**Finding the pressure that gives Cs2CdSnBr5Cl (Amm2) a wanted lattice parameter a**

Using PBEsol in VASP, the lattice parameter a of Cs2CdSnBr5Cl (Amm2) is calculated at several values of the pressure until it comes to 5.475 Å, within 0.020 Å. Only the following settings can be run: 0, 2, 4 and 6 GPa.

Starting at 0 GPa, the value comes out as 5.691 Å. So far the result is too high. From physics we know that pressure usually shortens the lattice parameters. Following that, the next run is at 2 GPa, which gives 5.563 Å. Drawing a straight line through the last two points puts the target near 3.4 GPa. We run at 4 GPa, the closest setting, and get 5.465 Å. Since this lies within the tolerance, the setting is accepted and the search ends.